A worked example: screening crystals of space group C2/m by mean nearest-neighbour distance

Among 13 crystals of space group C2/m, we look for one whose mean nearest-neighbour distance comes to 2.39 Å, allowing 0.04 Å either way. We calculate the mean nearest-neighbour distance with BEEF-vdW in VASP, one crystal at a time. We already know the mean atomic mass of every candidate. It is shown in the table below.

\begin{tabular}{lr}
\hline
candidate & mean atomic mass (u) \\
\hline
Y2Si2O7 & 31 \\
Zn6Se5S & 68 \\
Ni2Pt2W & 138 \\
Al4CoCu & 38 \\
NbGaO4 & 38 \\
Al4CuRu & 45 \\
Y2Si2Se7 & 72 \\
Mg2ZnC3N6 & 20 \\
Zn2SeS & 60 \\
Sc2Ge2O7 & 32 \\
MoP2 & 53 \\
Al4CuRh & 46 \\
FeRu5Sn6 & 106 \\
\hline
\end{tabular}

Earlier calculations on crystals of space group C2/m show a trend that guides our choice: crystals of this kind with a higher mean atomic mass mostly have a larger mean nearest-neighbour distance.

We begin the search with Y2Si2O7. The result is 1.75 Å. Too low. So the next pick has a higher mean atomic mass. Y2Si2Se7, with 72 u, gives 2.39 Å. This lies close enough to 2.39 Å, so the search ends with this crystal after two runs.